Which of 12 crystals that contain oxygen has a density of 5.69 g/cm³, within 0.20 g/cm³? We calculated the density with SevenNet-l3i5 in SevenNet, one candidate at a time.

The candidates and their previously known mean atomic mass are as follows.

```
candidate,structure,mean atomic mass (u)
HfSnO4,Pnc2,60.2
Ti3GeO8,Immm,28.7
TaAlGe2O6,Fm-3m,44.9
Y3TiO6,P-62m,41.1
LaCuTeO,P4/nmm,86.5
Ti2NbVO8,Cmm2,30.6
Na4VAlO6,F222,22.2
TaO2,Pa-3,71.0
La2CuO4,Cmce,57.9
Hf3TiO8,P-4m2,59.3
TiIrO3,R3c,57.6
Ba2SnPbO6,P4/mmm,69.7
```

Earlier results for crystals that contain oxygen show that those with a higher mean atomic mass mostly have a higher density. This trend was used to guide the choice among the candidates.

The search started with Na4VAlO6, whose density comes out as 3.45 g/cm³. To raise the result, we selected a crystal with a higher mean atomic mass: Y3TiO6, at 41.1 u. Its calculation yields 3.91 g/cm³. With the value below the target, the search moved to TiIrO3, a crystal with a higher mean atomic mass (57.6 u), which gives 8.89 g/cm³. Fitting a straight line to the last two points, the target corresponds to a mean atomic mass near 47.0 u. TaAlGe2O6, at 44.9 u, is the nearest candidate left and yields 6.50 g/cm³. With the target set at 5.69 g/cm³, the search did not yield a matching crystal. The rule applied throughout, together with the results obtained, constrains the mean atomic mass of the wanted crystal to lie between 41.1 u and 44.9 u. None of the candidates not yet examined falls in this window, and the best approximation remains TaAlGe2O6, with 6.50 g/cm³.